This memo tracks a search: for MgO (rock salt), what pressure brings the band gap to 6.98 eV within 0.02 eV? Each run uses HSE06@PBE in GPAW. We did not relax the structures in this step. That had already been done with r2SCAN. Keep in mind that the calculations can only be done at 0, 1.5, 3 and 6 GPa.

Starting point: 0 GPa, which gives 6.63 eV.

Too low at the very first setting, which was already at the edge of the range. So the search can only continue on one side, and 1.5 GPa is the next stop. It returns 6.72 eV.

The straight line through the two most recent runs hits the target around 5.8 GPa. At 6 GPa, the nearest available setting, we get 6.99 eV.

The search ends here, since this is within the tolerance. Total: three runs.

To keep things easy to follow, all runs so far are collected below in the order they were done.

<table>
<tr><th>pressure (GPa)</th><th>band gap (eV)</th></tr>
<tr><td>0</td><td>6.63</td></tr>
<tr><td>1.5</td><td>6.72</td></tr>
<tr><td>6</td><td>6.99</td></tr>
</table>